Among 16 crystals that contain magnesium, I searched for one with a density of 3.69 g/cm³, within 0.10 g/cm³. The calculations used PBEsol in Quantum ESPRESSO 7.5, one candidate per run.

The mean atomic mass is already known for each candidate. Here it is:

| candidate | mean atomic mass (u) |
|---|---|
| MgZnO2 (I-42d) | 30.42 |
| MgZn2CdSe4 (Pm) | 72.92 |
| Ca3MgO4 (Cmmm) | 26.07 |
| MgScSe2I (I-4m2) | 70.82 |
| MgH2 (rutile) | 8.77 |
| MgZnPI (Pmm2) | 61.89 |
| Mg3In (Cu3Au type) | 46.93 |
| CaMgSc4Se8 (F-43m) | 62.57 |
| MgZnTe2 (P3m1) | 86.22 |
| LiMgAlF6 (P312) | 19.14 |
| MgO2 (Pa-3) | 18.77 |
| MgZn2CdSe4 (Cm) | 72.92 |
| Mg2GeO4 (I-42d) | 26.46 |
| Ca2MgWO6 (Fm-3m) | 38.43 |
| Li7Mg (Im-3m) | 9.11 |
| CsMgCl3 (P6_3/mmc) | 52.71 |

Earlier results for crystals that contain magnesium show that those with a higher mean atomic mass mostly have a higher density. I used that to choose among the candidates.

1. MgScSe2I came first. Its density is 4.07 g/cm³.
2. The value is too high. Next came MgZnPI, with a lower mean atomic mass of 61.89 u. That gives 3.77 g/cm³.

That settles it, after two runs in total.